For BaBiO3 (C2/m), the density is to be brought to 7.88 g/cm³, within 0.02 g/cm³, by varying the biaxial strain in the (100) plane. Calculations with PET-OMAD-S in UPET supply the values. Runs can be performed at 0, +1, +2 and +3 % and at no other settings.

At 0 %, the starting point, the result is 7.98 g/cm³. It is established that stretching a crystal usually lowers its density. With the value so far too high, the search continues at +1 %. The result is 7.88 g/cm³. This meets the tolerance. The search is complete.